Runs with PBE in FLEUR are used to pin down the strain along [100] under uniaxial stress at which the band gap of SiGe3O8 (C2/m) equals 2.35 eV, to within 0.01 eV. The crystal structures had been relaxed beforehand with PBEsol. Only -2.4, -1.6, -0.8 and 0 % are on offer as run settings.

We begin at -1.6 %, which gives 2.42 eV.

As the value is too high and a single run gives no direction, the next run is at -0.8 %. It comes out at 2.38 eV.

By a linear estimate the target sits at about -0.20 %, so the next run is at the nearest available setting, 0 %. Result: 2.35 eV.

Inside the tolerance, so no further runs are needed. Three runs in all.

The runs above are tabulated here in the sequence they were done.

```
strain (%)  band gap (eV)
-1.6                 2.42
-0.8                 2.38
0                    2.35
```